### Strain along [111] under uniaxial stress as a control parameter for the minimum direct gap of AlSb (zinc blende)

Calculations with PBE in VASP are used to find the strain along [111] under uniaxial stress at which the minimum direct gap of AlSb (zinc blende) is 1.232 eV, within 0.005 eV. Only the settings -3, -2, -1 and 0 % are accessible to the calculations.

Starting at 0 %, the calculation returns 1.256 eV. The search began at an extreme of the available settings. The value obtained there was too high, which leaves only settings on one side. Of these, -1 % is taken next and gives 1.235 eV. With this result inside the tolerance, the search ends.